The aim is to find the thickness of a film with (11-20) faces at which the electron affinity of MgTe (wurtzite) reaches 3.230 eV within 0.001 eV. Each run uses PBE in GPAW 26.7.0. Only the settings 4.6, 6.9, 9.2 and 11.5 Å are available for calculation.

The first run, at 4.6 Å, gives 3.019 eV. At the starting setting, which lies at one end of the range, the value came out too low. All remaining candidates lie on one side of this setting. Of these, 6.9 Å was run next. Its result is 3.118 eV. A larger step in the same direction is needed. The run at 9.2 Å gives 3.230 eV. The target is met within the tolerance. The search ends with this run.